At which thickness of a film with (11-20) faces does the surface energy of ZnSiN2 (P3m1) reach 0.861 J/m², within 0.020 J/m²? We answer this with PBE calculations in VASP. The calculations can be set up for the following settings and no others: 4.6, 6.2, 7.7 and 9.2 Å.

The search begins at 6.2 Å, with a result of 0.955 J/m². Since the value is too high and the direction is unknown, we try 4.6 Å. This gives 1.224 J/m². The result moved away from the target, so we switch to 7.7 Å on the other side and get 0.940 J/m². The step helped but was too small. At 9.2 Å the result is 0.870 J/m². The deviation from the target of 0.861 J/m² is within the tolerance, so no further runs are needed.